Here the question is which of 8 crystals of four elements reaches a longitudinal speed of sound of 6.19 km/s, give or take 0.10 km/s. The longitudinal speed of sound is computed for one candidate at a time, with PBE in CP2K. Each candidate is listed with its mean atomic mass, which is known beforehand.

\begin{tabular}{lrr}
\hline
candidate & structure & mean atomic mass (u) \\
\hline
YAl2InN4 & P-42m & 39.21 \\
Hg4TeSeS2 & P3m1 & 134.13 \\
SrScGeH & P-6m2 & 51.55 \\
AgAuPd6Sn4 & P-3m1 & 118.18 \\
AlGaIn2Sb4 & Cm & 101.67 \\
Ba4TiSn3O12 & Im-3m & 57.27 \\
K2LaScTe4 & C2/m & 96.56 \\
Ca6Ge2SO & Fm-3m & 43.38 \\
\hline
\end{tabular}

Among crystals of four elements, a higher mean atomic mass has mostly gone with a lower longitudinal speed of sound in earlier results. This guides which candidate to try next.

The first candidate is AgAuPd6Sn4, and its longitudinal speed of sound comes out as 3.68 km/s.

Since the result is below the target, the next candidate should have a lower mean atomic mass. We choose Ba4TiSn3O12 (57.27 u), which gives 6.21 km/s.

The result is within the tolerance, so this is the crystal we were looking for.